A search by Debye temperature among crystals that contain hafnium

The task: among 14 crystals that contain hafnium, find a crystal with a Debye temperature of 386.8 K, within 20.0 K. UPET 0.3.1 with PET-OMat-S calculates one candidate after another.

The following table collects the mean nearest-neighbour distance of the candidates, as earlier calculations give it.

| candidate | structure | mean nearest-neighbour distance (Å) |
|---|---|---|
| ZrHf | R-3m | 3.1791 |
| ZrHfTi2Si4 | Pm | 2.5385 |
| YHfN2 | P4/mmm | 2.3452 |
| HfTiCN | Pm | 2.1715 |
| HfTiSi | P-62m | 2.6557 |
| HfSe | NiAs type | 2.7369 |
| Hf6Ga2W | P-62m | 2.8277 |
| Hf3Ta5N8 | Pmm2 | 2.2175 |
| HfVO4 | I4_1md | 1.9706 |
| HfTi5Cr2N8 | I4/mmm | 2.0677 |
| ZrHfNbNiSi4 | P1 | 2.4807 |
| Zr2Hf2NbN5 | Cm | 2.2388 |
| Hf2TaW2C5 | C2/m | 2.1991 |
| Hf3W3CN5 | P3m1 | 2.1925 |

Earlier results for crystals that contain hafnium guide the search. In these crystals, the Debye temperature is mostly lower when the mean nearest-neighbour distance is larger. Starting with Hf6Ga2W, we find a Debye temperature of 212.1 K. This is too low, so the next candidate has a smaller mean nearest-neighbour distance: YHfN2, with 2.3452 Å. It gives 545.7 K. A linear estimate from the last two results points to a mean nearest-neighbour distance near 2.5750 Å. The closest remaining candidate is ZrHfTi2Si4 (2.5385 Å), which yields 503.4 K. The result lies above the target. We therefore turn to HfSe, whose mean nearest-neighbour distance of 2.7369 Å is larger, and obtain 354.5 K. The last two points, on a straight line, place the target near a mean nearest-neighbour distance of 2.6939 Å. We choose HfTiSi, whose mean nearest-neighbour distance of 2.6557 Å comes closest, and obtain 387.4 K. That matches the target of 386.8 K, and the search stops after five runs.